The question here is which pressure brings the minimum optical phonon frequency of CuPt (P4/mmm) to 164.0 cm⁻¹, with a tolerance of 1.0 cm⁻¹. The runs were done with PET-OMat-S in UPET 0.3.1. The set of possible settings is limited to 0, 3, 6, 9 and 12 GPa.

Our first run is at 0 GPa. It yields 155.7 cm⁻¹. Since the first run already used a setting at the edge of the range and gave too low a value, only one direction is left. The run with 3 GPa gives 163.6 cm⁻¹. That is close enough to the target of 164.0 cm⁻¹, and the search stops.